Target: a lattice parameter a of 3.79 Å for HfPt3Se5S3 (single layer), within 0.01 Å, reached by adjusting the share of Se replaced by Te. Method: CHGNet 0.3.0, in the chgnet package. Within this protocol, a run can be made at each of 0, 40, 60, 80 and 100 %, and at no setting outside this list.

At 60 %, the starting point, the calculation gives 3.74 Å.

Since the result is too low and the direction of change is not yet known, a second setting, 100 %, is tested. It gives 3.79 Å. That is within the tolerance, and no further run is needed.